The question to be answered is at which biaxial strain in the (001) plane the in-plane stress of Ga3InCu4O8 (C2/m) reaches -2.09 GPa, within 0.40 GPa. It is answered by calculations with LDA in the unnamed code. Calculations can be carried out at the following settings only: -1.6, -0.8, +0.8 and +1.6 %.

A first run is made at +1.6 %, and a value of 4.28 GPa is obtained. It is known that more stretching needs more tensile stress. With the current value too high, the setting is therefore moved to -0.8 %, and -2.25 GPa is obtained. This is within the tolerance, and the search is ended.